Finding the biaxial strain in the (001) plane that gives HfTa5Si3C3 (Cm) a target volume per atom

The aim is to find the biaxial strain in the (001) plane at which HfTa5Si3C3 (Cm) has a volume per atom of 13.69 Å³ (tolerance 0.03 Å³). Calculations were run with PBEsol in the unnamed code. The available settings are limited to -3, -2, -1 and 0 %.

Run 1 is at -2 % and gives 13.63 Å³. It is known that stretching a crystal usually gives it more volume. As the value at this point was too low, -1 % was chosen next and returned 13.78 Å³. The settings -2 % and -1 % are adjacent, and their results bracket 13.69 Å³. Neither is close enough, so no setting is accepted. The nearest result is 13.63 Å³, from -2 %, and a straight line between the two points crosses the target at about -1.6 %.